The aim is a crystal among 8 films with (11-20) faces that contain sulfur whose ionisation energy is 4.857 eV, within 0.050 eV. The ionisation energy is obtained with PBEsol in Quantum ESPRESSO 7.5 for one candidate after another. The table lists the band gap of each candidate from earlier calculations.

| candidate | crystal structure | film | band gap (eV) |
|---|---|---|---|
| HgPbTeS(11-20) | R3m | 4.8 Å | 1.708 |
| Pb2SeS(11-20) | R-3m | 8.5 Å | 1.139 |
| CdZnS2(11-20) | P3m1 | 9.8 Å | 1.939 |
| Cd5Se2S3(11-20) | R3m | 6.3 Å | 1.609 |
| K3Ca3C3S2O7F3(11-20) | – | 8 Å, S at the surface | 3.439 |
| Zn5Se2S3(11-20) | R3m | 5.8 Å | 2.442 |
| GeSnTeS(11-20) | R3m | 4.1 Å | 1.008 |
| Cd5Te2SeS2(11-20) | R3m | 4.3 Å | 1.967 |

Earlier results for films with (11-20) faces that contain sulfur show that those with a larger band gap mostly have a higher ionisation energy. This trend guided the choice of candidates. A first calculation for K3Ca3C3S2O7F3(11-20) yields 5.544 eV. With the value too high, the next candidate is Zn5Se2S3(11-20), with a smaller band gap (2.442 eV). It yields 5.997 eV. The result for Zn5Se2S3(11-20) moved away from the target, against the rule of thumb. So the band gap is not all that counts, and the search goes on. With the value too high, the next candidate is GeSnTeS(11-20), with a smaller band gap (1.008 eV). It yields 4.846 eV. This crystal satisfies the target, and no further candidates are needed.